Which share of As replaced by Sb gives Ga4As3P (P-43m) the wanted lattice parameter a

The question here is which share of As replaced by Sb brings the lattice parameter a of Ga4As3P (P-43m) to 5.569 Å, within 0.020 Å. I ran LDA in CP2K 2026.2 to find it. The available runs cover 0, 33.3, 66.7 and 100 % and nothing in between.

At 66.7 % the result is 5.787 Å. Since the result is too high and one point gives no direction, I add a run at 0 %. It gives 5.566 Å. That is within the tolerance, so I ended the search here after two runs. Between the runs, the interpolated setting for exactly 5.569 Å is about 0.9 %.